# Finding the biaxial strain in the (001) plane at which Ge2N2O (Cmc2_1) reaches a target minimum direct gap

The goal is a minimum direct gap of 2.50 eV for Ge2N2O (Cmc2_1), within 0.01 eV, by adjusting the biaxial strain in the (001) plane. The runs below were done with PBE in VASP. Only the following settings can be run: 0, +0.5, +1 and +1.5 %.

A first run at 0 % comes out at 2.62 eV. The first run used a setting at one end of the range, and its value came out too high. That leaves only the settings on one side, so the next run uses +0.5 %. It gives 2.53 eV.

The last step went the right way but not far enough, so the next run is at +1.5 %, further on. It gives 2.36 eV. The target lies between the results at +0.5 % and +1.5 %, so the next run is at +1 %, between the two. It gives 2.46 eV. The search ends without a match. Settings +0.5 % and +1 % are neighbours, and their results bracket 2.50 eV, yet both fall outside the tolerance. Of the two, +0.5 % comes closest at 2.53 eV. Interpolating linearly between them puts the target at roughly +0.71 %.